Which of the crystals of three elements has the wanted minimum direct gap

The question was which of 14 crystals of three elements had a minimum direct gap of 4.5 eV, within 0.2 eV. I calculated the minimum direct gap for one candidate at a time with HSE06@PBE in GPAW 26.7.0. The geometries came from an earlier relaxation with PBEsol. Each candidate's mean atomic mass was known in advance and is given here.

| candidate | mean atomic mass (u) |
|---|---|
| Cs2PdF6 (Fm-3m) | 54.03 |
| Sr3GaN3 (P6_3/m) | 53.51 |
| Ca2Nb2O7 (Cmc2_1) | 34.36 |
| Al3Ga4As7 (P1) | 63.16 |
| NaAgCl2 (P4/mmm) | 50.44 |
| Na2ClF (P4/mmm) | 25.11 |
| Li8PtO6 (R-3) | 23.11 |
| Ga8AsP7 (Cm) | 53.10 |
| SnSiO4 (I-4m2) | 35.13 |
| BaAg2S2 (P-3m1) | 83.44 |
| Cs2SnCl6 (Fm-3m) | 66.36 |
| Mg3ZnO4 (Cmmm) | 25.29 |
| AlIn5P6 (Cm) | 65.58 |
| Al2MoO6 (P-31m) | 27.32 |

Among crystals of three elements, earlier results showed mean atomic mass and minimum direct gap mostly moving in opposite directions: a higher mean atomic mass usually meant a smaller minimum direct gap. This guided the choice.

1. My first pick was Cs2SnCl6, with a result of 4.0 eV.
2. Since the value was too low, I went for Al3Ga4As7, with a lower mean atomic mass of 63.16 u. It came out at 1.8 eV.
3. The step to Al3Ga4As7 led away from the target, against expectation, so the mean atomic mass did not tell the whole story. The search continued. Since the value was too low, I went for Ca2Nb2O7, with a lower mean atomic mass of 34.36 u. It came out at 5.1 eV.
4. A straight line through the last two results put the target at a mean atomic mass of about 39.60 u. Of the crystals left, SnSiO4 came nearest (35.13 u), and it gave 4.6 eV.

That matched the target of 4.5 eV within the tolerance, which made this crystal the answer.